The question for Sr2HfSnO6 (I4/m) is at which strain along [110] under uniaxial stress its minimum direct gap reaches 6.389 eV, within 0.008 eV. We answer it with PBE0@PBE calculations in GPAW. We did not relax the structures in this step. That had already been done with PBE. For this study, runs are limited to -3, -2, -1 and 0 %, with nothing in between.

At 0 %, the first result is 6.338 eV. Too low at the very first setting, which was already at the edge of the range. So the search can only continue on one side, and -2 % is the next stop. It returns 6.443 eV. The straight line through the two most recent runs hits the target around -1.0 %. At -1 %, the nearest available setting, we get 6.393 eV. That result is within the tolerance, which wraps up the search after three runs.